The shear modulus of crystals that contain gallium: locating a match

We look for a crystal with a shear modulus of 109 GPa within 2 GPa among 10 crystals that contain gallium. Each candidate gets its own r2SCAN+D3(BJ) calculation in the unnamed code. The table below lists the formation energy for each candidate, taken from earlier calculations.

| candidate | formation energy (eV/atom) |
|---|---|
| Ga2SeS (P-6m2) | −0.75 |
| Ga2TeSe (P-6m2) | −0.52 |
| Al3Ga2InN6 (P31m) | −1.06 |
| Ga4Te2SeS (Cm) | −0.56 |
| Ga2TeSe (R3m) | −0.52 |
| Ca6GaN5 (P6_3/mcm) | −1.04 |
| GaSe (R3m) | −0.68 |
| Al3Ga2InAs6 (P31m) | −0.50 |
| Al3Ga2InP6 (P31m) | −0.59 |
| Sc3Ga2InN6 (R3) | −1.19 |

To choose candidates, we use a trend from earlier results: among crystals that contain gallium, a higher formation energy mostly comes with a lower shear modulus.

The search begins with Al3Ga2InAs6 and obtains 42 GPa.

Too low, so we turn to a lower formation energy and pick Al3Ga2InN6 (−1.06 eV/atom). The result is 108 GPa.

The result satisfies the target 109 GPa, so the search ends here. It takes two runs.